Which of the crystals that contain indium has the wanted effective electron mass

I looked for an effective electron mass of 0.232 mₑ, within 0.008 mₑ, among 9 crystals that contain indium. Each candidate was calculated in turn, using PBEsol in ABINIT 10.8.3. Here is the band gap of each candidate from earlier calculations.

| candidate | structure | band gap (eV) |
|---|---|---|
| ScInN2 | R-3m | 1.8 |
| AlGa2InO6 | R3 | 2.7 |
| ZnIn4CdO8 | F-43m | 1.1 |
| Al2InN3 | Cc | 2.0 |
| AlGaIn2O6 | P-6m2 | 1.8 |
| CaIn2Te4 | I-4 | 1.1 |
| ScInO3 | P6_3/mmc | 2.3 |
| AlGaIn3P5 | Imm2 | 1.1 |
| AlIn2AsP2 | P3m1 | 0.6 |

I chose by band gap. In earlier results for crystals that contain indium, crystals with a larger band gap mostly have a larger effective electron mass.

ScInO3 came first, with a result of 0.294 mₑ. That is too high, so I picked a crystal with a smaller band gap: Al2InN3, at 2.0 eV. It gave 0.234 mₑ. This one fits, so I stopped here.